Below, 13 crystals that contain tin are examined one at a time until one has a Debye temperature within 30.00 K of 542.20 K. Each Debye temperature is calculated with PBE in the unnamed code.

The table below gives the mean atomic mass of every candidate, which is known beforehand.

| candidate | structure | mean atomic mass (u) |
|---|---|---|
| Hg2SnF6 | P-31m | 70.4 |
| GeSnTeSe | R3m | 99.5 |
| AuPtSn2 | P-3m1 | 157.4 |
| Sr3CaHg2Sn2 | P-4m2 | 117.7 |
| Li2SnF6 | P-31m | 27.4 |
| Si4GeSn | P3m1 | 50.6 |
| TiSnPb2O6 | P4mm | 67.7 |
| SrCa3Hg2Sn2 | P-4m2 | 105.8 |
| Si2Ge3SnN8 | R-3m | 36.1 |
| HfTiNi2Sn2 | Pmn2_1 | 96.9 |
| MnSn3Te4 | Pm-3m | 115.2 |
| ZrSnC2 | P3m1 | 58.5 |
| GeSnC6 | P-42m | 32.9 |

The choice is guided by what earlier results show for crystals that contain tin: where the mean atomic mass is higher, the Debye temperature is mostly lower.

The first candidate is GeSnTeSe, whose Debye temperature comes out at 205.11 K.

Since the value falls short of the target, Si2Ge3SnN8 was taken next because of its lower mean atomic mass of 36.1 u. The result is 810.29 K.

A straight line through the two latest results meets the target at a mean atomic mass of about 64.2 u, so the next candidate is TiSnPb2O6, at 67.7 u. It yields 287.26 K.

From a linear estimate based on the last two results, the target should lie at a mean atomic mass of roughly 52.3 u. We take Si4GeSn, whose mean atomic mass of 50.6 u is nearest, and get 424.87 K.

No candidate was found. Going by the results collected and the rule used to choose candidates, a crystal that meets the target would have a mean atomic mass between 36.1 u and 50.6 u. None of the candidates still untried falls there. The best result, 424.87 K, belongs to Si4GeSn.